**Which pressure brings Co4Si3Ge (R3) to the wanted lattice parameter c?**

The task is to find the pressure that brings the lattice parameter c of Co4Si3Ge (R3) to 7.78 Å, within 0.01 Å. Calculations with PBE in CP2K 2026.2 answer it. At present the workflow accepts just the settings 0, 3, 6 and 12 GPa.

The first result is 7.74 Å, at 6 GPa. The current value is too low, and pressure usually shortens the lattice parameters. The next run therefore uses 0 GPa and returns 7.81 Å. Drawing a straight line through the last two results, we expect the target at about 2.6 GPa. The closest setting we can use is 3 GPa, which gives 7.78 Å. The result matches 7.78 Å within the tolerance, and the search stops after three runs.